### Finding the biaxial strain in the plane normal to [111] that gives BeTe (zinc blende) a chosen volume per atom

At which biaxial strain in the plane normal to [111] does the volume per atom of BeTe (zinc blende) reach 21.1 Å³, to within 0.1 Å³? We answer this with LDA calculations in the unnamed code. Runs are possible only at the following settings: -2.5, -0.83, 0 and +0.42 %.

Starting at 0 %, we get 21.4 Å³. The value so far is too high. Since stretching a crystal usually gives it more volume, the next run uses -2.5 %, which gives 20.6 Å³. A straight line through the last two runs reaches the target at about -0.94 %. The nearest available setting is -0.83 %, which gives 21.1 Å³. That meets the target: at -0.83 %, the result is 21.1 Å³, after three runs in all.